On the choice of biaxial strain in the (001) plane for a given band gap of Mg2AlAgSe4 (I-42m)

The question addressed is which biaxial strain in the (001) plane brings the band gap of Mg2AlAgSe4 (I-42m) to 1.52 eV, within 0.01 eV. Answers are obtained from LDA calculations carried out in CP2K. Within this study, a crystal can be evaluated at 0, +0.8, +1.6 and +2.4 % only.

The initial setting is +2.4 %. This gives 1.46 eV. The first run used the extreme setting, and the value it gave is too low. Only settings on one side of the range remain, so +0.8 % is tried next. It gives 1.55 eV. Drawing a straight line through the two most recent points, one expects the target at roughly +1.33 %. The run at +1.6 %, the nearest available setting, gives 1.51 eV. The target of 1.52 eV is thereby met within the tolerance, and the search stops here.

The complete set of runs, arranged in the order in which they were made, is given in the table below.

```
strain (%)  band gap (eV)
2.4                  1.46
0.8                  1.55
1.6                  1.51
```